This section searches 16 elemental crystals for a Drude plasma energy of 4.28 eV within 0.30 eV, calculating one candidate at a time with PBE in FLEUR MaX-R8.1. The structures used here are those obtained earlier by relaxation with PBEsol.

The following table lists the candidates together with their Fermi velocity, taken from earlier calculations.

```
candidate  structure  mean Fermi velocity (×10⁵ m/s)
Re               fcc                            7.33
Lu               hcp                            3.12
Pb               fcc                           14.13
Nb               bcc                            5.76
Mo               bcc                            7.95
Y                fcc                            3.65
Ti               bcc                            3.10
Ni               fcc                            2.95
Rh               fcc                            6.23
Hf               fcc                            4.77
Hf               bcc                            4.09
Ba               bcc                            4.01
Pt               fcc                            4.33
Ba               fcc                            3.12
Fe               hcp                            3.72
Ta               bcc                            6.11
```

The selection relies on a trend found earlier for elemental crystals: a higher Fermi velocity mostly accompanies a higher Drude plasma energy.

For Ba (fcc), the first candidate, the calculation gives 2.88 eV. Since the value is too low, the search moves to a higher Fermi velocity and takes Hf (fcc) (4.77 ×10⁵ m/s), which yields 6.57 eV. By a linear estimate, the target corresponds to a Fermi velocity of about 3.75 ×10⁵ m/s. The candidate nearest to this, Fe at 3.72 ×10⁵ m/s, yields 6.99 eV. Against the expected tendency, Fe lies further from the target than the previous candidate. The Fermi velocity is thus not the only factor, and the search goes on. Since the value is too high, the search moves to a lower Fermi velocity and takes Y (3.65 ×10⁵ m/s), which yields 4.38 eV. This is the crystal that was looked for, and the search stops here.